Setting the band gap of ZnS (wurtzite) by adjusting the pressure

We want the pressure at which ZnS (wurtzite) has a band gap of 2.57 eV, give or take 0.02 eV, and find it with PBE+D3 in PySCF. Structures were not relaxed in these runs but taken from a prior relaxation with PBEsol. The set of possible runs is fixed: 0, 2.5, 5 and 7.5 GPa.

We start at 7.5 GPa, which gives 2.63 eV. The first run used the setting at one end of the range, and its value came out too high. That leaves only the settings on one side, so 5 GPa is tried next. It gives 2.53 eV. None of the available settings is within the tolerance. The target, 2.57 eV, falls between the results for 5 GPa and 7.5 GPa, and these two are neighbours. Of the two, 5 GPa is closer, with 2.53 eV. Drawing a straight line between the two results gives about 6.0 GPa for the target.